The question is at which biaxial strain in the (100) plane the volume per atom of Co5Ir (Amm2) reaches 11.74 Å³, within 0.03 Å³, and PBE calculations in VASP are used to find it. The choice is restricted to -2, -1, 0, +1 and +2 %, since those are the only settings at which runs can be made.

The first run, at -1 %, gives 11.42 Å³.

The value so far is too low, and since stretching a crystal usually gives it more volume, the next setting to try is +1 %, which gives 11.73 Å³. That falls within the tolerance, so no further runs are needed.